## Searching films that contain silver for a wanted electron affinity

The task is to find, among 15 films that contain silver, a crystal whose electron affinity is 3.93 eV within 0.05 eV. The calculations use PBE in VASP. They are done one candidate at a time.

The following table lists the mean nearest-neighbour distance of the candidates. All values come from earlier calculations.

```
candidate            crystal structure                     film  mean nearest-neighbour distance (Å)
Ag2O(111)                        Pn-3m                    8.3 Å                               2.0841
MgAgSb(100)                     P4/nmm                    4.5 Å                               2.8532
Li5Zn7Ag2P7(110)                     –  14 Å, Ag at the surface                               2.4689
Ag2CO3(001)                     P2_1/m                   15.0 Å                               1.5889
Ag2SO4(001)                       Fddd                   15.3 Å                               1.7228
GdAgS2(11-20)                      R3m                    8.8 Å                               2.5162
Cu3AgO2(0001)                        –   12 Å, O at the surface                               1.9215
Cs2GaAgF6(110)                   Fm-3m                    9.5 Å                               2.2127
LiAgF2(110)                     Pmn2_1                    8.5 Å                               1.9280
AgSbTeSe(11-20)                   P3m1                    8.5 Å                               2.7099
AgInTe2(110)                     I-42d                    7.0 Å                               2.7749
Ba2AgSb(110)                   Heusler                   11.8 Å                               3.5259
CuAgBr2(11-20)                    P3m1                    8.3 Å                               2.4626
Cs3RbAg2Au6Se6(010)                  –  11 Å, Ag at the surface                               2.6892
Ag3BrCl2(100)                     Immm                    4.0 Å                               2.5074
```

Earlier results for films that contain silver show a trend. Those with a larger mean nearest-neighbour distance mostly have a smaller electron affinity. We use this to guide the choice. The search begins with Cu3AgO2(0001), which gives 4.51 eV. Above the target, so we move to a larger mean nearest-neighbour distance. CuAgBr2(11-20) (2.4626 Å) yields 3.99 eV. Drawing a straight line through the last two results gives about 2.5250 Å for the mean nearest-neighbour distance. Of those left, GdAgS2(11-20) (2.5162 Å) is nearest: 3.83 eV. We are below the target. We pick a crystal with a smaller mean nearest-neighbour distance. That is Li5Zn7Ag2P7(110), with 2.4689 Å, and it gives 3.96 eV. The target was 3.93 eV. This crystal meets it, so the search stops here.